The question is at which pressure the lattice parameter c of GeBi4Te7 (P-3m1) reaches 23.44 Å, within 0.05 Å. I answered it with calculations using rVV10 in the unnamed code. Settings other than 0, 2, 4 and 6 GPa could not be run, so only those values are covered.

First try: 0 GPa, which gives 24.24 Å. Given that pressure usually shortens the lattice parameters and that the result is too high, 4 GPa is next. That run returned 23.43 Å. That matches 23.44 Å within tolerance, so the search is done. Between the runs, an interpolation puts exactly 23.44 Å at roughly 3.95 GPa.